## The thickness of a film with (100) faces required for a given surface energy of RhO2 (rutile)

The aim is to establish the thickness of a film with (100) faces for which the surface energy of RhO2 (rutile) lies within 0.01 J/m² of 1.80 J/m². To this end, runs at several settings were made with PBEsol in Quantum ESPRESSO 7.5. The available settings are restricted to 4.5, 6.7, 8.9 and 11.2 Å, and no intermediate values can be computed.

Starting at 4.5 Å, one obtains 1.68 J/m². The next run uses 8.9 Å and gives 1.78 J/m². It was chosen because the first run, at a setting at one end of the range, had given a value that was too low, which left only settings on one side. The previous step was in the correct direction but insufficient. Continuing to 11.2 Å gives 1.80 J/m². It agrees with the target of 1.80 J/m² within the tolerance, which concludes the search.

The following table gives all runs in the order in which they were made.

```
thickness (Å)  surface energy (J/m²)
4.5                             1.68
8.9                             1.78
11.2                            1.80
```